Finding the biaxial strain in the (010) plane that gives Mn2CrNi3P3 (Amm2) a chosen density

For Mn2CrNi3P3 (Amm2) we are looking for the biaxial strain in the (010) plane that gives a density of 7.02 g/cm³, with a tolerance of 0.01 g/cm³. The calculations use PET-OMat-S in UPET. The settings we can run are -3, -2, -1 and 0 %, and those are the only ones available to us.

Starting at 0 %, we get 6.93 g/cm³. The result is too low. It helps to recall that stretching a crystal usually lowers its density. Following that, we try −2 %, which gives 7.10 g/cm³. A straight line through the two most recent points crosses the target at about −1.1 %. Running at the nearest setting, −1 %, gives 7.02 g/cm³. This result is close enough to the target of 7.02 g/cm³, which ends the search.

Here are all the runs described above, in the order they were made.

| strain (%) | density (g/cm³) |
|---|---|
| 0 | 6.93 |
| −2 | 7.10 |
| −1 | 7.02 |